The target is a band gap of 3.14 eV, within 0.10 eV, and the candidates are 11 crystals of space group Cm. Calculations with rSCAN in VASP are run for one of them at a time. Before these calculations, the structures had been relaxed with a different method, r2SCAN.

The table below lists the known mean atomic mass of each candidate.

| candidate | mean atomic mass (u) |
|---|---|
| WMoAs2P2 | 81.9 |
| Na3Y3Se5S | 63.6 |
| Ta2Nb4O15 | 46.4 |
| Si5Ge2Sn2C | 53.5 |
| Al2GaBSb4 | 77.7 |
| Al3InSbAs3 | 67.8 |
| Al4As3P | 45.5 |
| HfIn4Si2GeO14 | 45.0 |
| HfGa4Si2GeO14 | 36.8 |
| Zr3HfSi8 | 56.4 |
| HfAl4Si2GeO14 | 29.1 |

We are guided by earlier results for crystals of space group Cm, in which those with a higher mean atomic mass mostly show a smaller band gap. The search begins with WMoAs2P2, whose band gap turns out to be 0.00 eV. The result falls short of the target. Next comes Ta2Nb4O15, with a lower mean atomic mass of 46.4 u, and it gives 3.08 eV. So this is the crystal in question, and no further candidates need to be checked.